# Finding the share of Ni replaced by Ti that gives Al3NiPt (P3m1) its wanted volume per atom

This search asks at which share of Ni replaced by Ti Al3NiPt (P3m1) reaches a volume per atom of 15.3 Å³, within 0.1 Å³. SIESTA with LDA supplies the values. The available runs use 0, 33.3, 66.7 and 100 %, and nothing lies in between.

A first run at 100 % returns 16.7 Å³.

The search starts at the end of the available range, but the value there is too high. As a result, every remaining candidate lies on one side, and 33.3 % comes next. It yields 15.3 Å³.

This meets the target of 15.3 Å³ within the tolerance, after two runs in total.